**A crystal with a chosen surface energy among films with (001) faces**

Among 9 films with (001) faces, we look for a crystal whose surface energy equals 1.41 J/m² within 0.04 J/m². Each candidate is calculated in turn with PBE+D3(BJ) in CP2K 2026.2.

The table below lists the mean nearest-neighbour distance of each candidate from earlier calculations.

\begin{tabular}{lrrr}
\hline
candidate & crystal structure & film & mean nearest-neighbour distance (Å) \\
\hline
SrCuO2(001) & Cmcm & 5.9 Å & 2.047 \\
LaAs(001) & rock salt & 9.3 Å & 3.030 \\
AlInO3(001) & C2/m & 11.7 Å & 1.842 \\
TeO2(001) & P4\_32\_12 & 9.3 Å & 1.951 \\
CsGaS2(001) & C2/c & 8.3 Å & 2.554 \\
SrS(001) & rock salt & 9.0 Å & 2.988 \\
CaSi(001) & Cmcm & 3.9 Å & 2.681 \\
GeSnO4(001) & P-42\_1m & 12.2 Å & 1.957 \\
MgO(001) & rock salt & 8.5 Å & 2.125 \\
\hline
\end{tabular}

The choice follows a trend from earlier results for films with (001) faces: those with a larger mean nearest-neighbour distance mostly show a lower surface energy.

A first calculation for AlInO3(001) gives 1.68 J/m². Being above the target, this points to a crystal with a larger mean nearest-neighbour distance, and MgO(001), at 2.125 Å, yields 1.43 J/m². This crystal therefore matches the target of 1.41 J/m², and the search stops after two runs.